**Finding the biaxial strain in the (001) plane that gives LiAgGeS3 (P2_1) a target mean nearest-neighbour distance**

The goal is the biaxial strain in the (001) plane that brings the mean nearest-neighbour distance of LiAgGeS3 (P2_1) to 2.3140 Å, within 0.0010 Å. We calculate with PBE in Quantum ESPRESSO. Runs exist only at the following settings: -1, 0, +1 and +2 %.

At 0 %, the first calculation yields 2.3064 Å. The value so far is too low. Since stretching a crystal usually moves its atoms apart, the search moves to +2 %, which gives 2.3171 Å. The last two runs, joined by a straight line, point to about +1.4 %. The closest available setting, +1 %, gives 2.3115 Å. The search ends without a match. The target of 2.3140 Å lies between the results for the neighbouring settings +1 % and +2 %, yet both miss the tolerance. Of the two, +1 % comes closest with 2.3115 Å. Linear interpolation puts the target at roughly +1.4 %.